**Search over share of C replaced by B for a given distance to the site's neighbours of Ti3NbC4 (Pmmm)**

Using UPET 0.3.1 with PET-OMAD-S, a series of runs is made to locate the share of C replaced by B at which the distance to the site's neighbours of Ti3NbC4 (Pmmm) matches 2.2120 Å to within 0.0010 Å. The available runs are restricted to 0, 6.25, 12.5 and 25 %.

At 6.25 %, the starting point, the result is 2.2062 Å.

Since the result falls short of the target and one run alone cannot indicate the direction, a second run at 0 % is made. This gives 2.1671 Å.

The last step went the wrong way, so the next run is at 25 %, on the other side. It gives 2.2144 Å.

Since the target falls between the values at 6.25 % and 25 %, a run at 12.5 %, which sits between them, comes next. This gives 2.2117 Å.

The target is reached to within tolerance, and the search ends.

By interpolation between the calculated points, the value would equal 2.2120 Å at roughly 13.89 %.